Among 10 crystals that contain germanium, the one with a minimum direct gap of 3.5 eV, within 0.2 eV, was sought. The minimum direct gap was calculated for one candidate at a time with evGW@r2SCAN in VASP. Before the present calculations, all structures had been relaxed using HSE06.

For all candidates, the mean atomic mass is known in advance, as listed below.

\begin{tabular}{lr}
\hline
candidate & mean atomic mass (u) \\
\hline
Si3Ge3N8 (C2) & 29.59 \\
Cd2Ge2AsP3 (C2) & 67.24 \\
Cd4SiGeO8 (P2/m) & 48.45 \\
GeO2 (P4\_12\_12) & 34.88 \\
Si3Ge3N8 (R3) & 29.59 \\
GeTe2 (P4\_12\_12) & 109.28 \\
GeS2 (P4\_12\_12) & 45.58 \\
GeSe2 (I-42d) & 76.86 \\
GeSe2 (P4\_12\_12) & 76.86 \\
SiGe (P-3m1) & 50.36 \\
\hline
\end{tabular}

Among crystals that contain germanium, a higher mean atomic mass has been found in earlier results to go mostly with a smaller minimum direct gap, and the choice of candidates was guided accordingly.

A value of 1.9 eV was obtained for the first candidate, GeTe2. This result is too low, so a candidate with a lower mean atomic mass was taken next: GeSe2 (I-42d), with a mean atomic mass of 76.86 u. It gave 3.5 eV. The result matches the target of 3.5 eV, and the search among the crystals was ended.